Problem: at which biaxial strain in the (0001) plane does the strain normal to the plane of Li2TaNbO6 (R3) reach 0.682 %, to within 0.100 %? We answer this with SevenNet-l3i5 calculations in SevenNet. Keep in mind that calculations are available only at -2, -1, +1 and +2 %, so the answer has to be one of these settings.

We start at +1 % and obtain -0.628 %.
So far the result is too low. Recall that a crystal that is stretched in a plane usually gets thinner across it. Following that, we try -2 % next and obtain 1.334 %.
Drawing a straight line through the last two results, we expect the target at about -1.0 %. The nearest setting we can use is -1 %, and it gives 0.658 %.
The result lies within the tolerance, and we are done.

The table below lists all runs described above, in the order in which they were made.

| strain (%) | normal strain (%) |
|---|---|
| 1 | -0.628 |
| -2 | 1.334 |
| -1 | 0.658 |